The question is which biaxial strain in the (100) plane brings the volume per atom of W2MoSi6 (C222) to 12.951 Å³, within 0.030 Å³. Calculations with PET-MAD-S 1.6 in UPET 0.3.1 answer it. The set of possible settings is limited to -1.6, -0.8, 0, +0.8 and +1.6 %.

First setting: 0 %. Result: 13.267 Å³. The value so far is too high. It is known that stretching a crystal usually gives it more volume. This points to -0.8 %. The run there gave 13.108 Å³. Fitting a straight line to the last two points puts the target at about -1.59 %. The run at -1.6 %, the nearest option, gives 12.949 Å³. This is close enough to 12.951 Å³. The search is complete.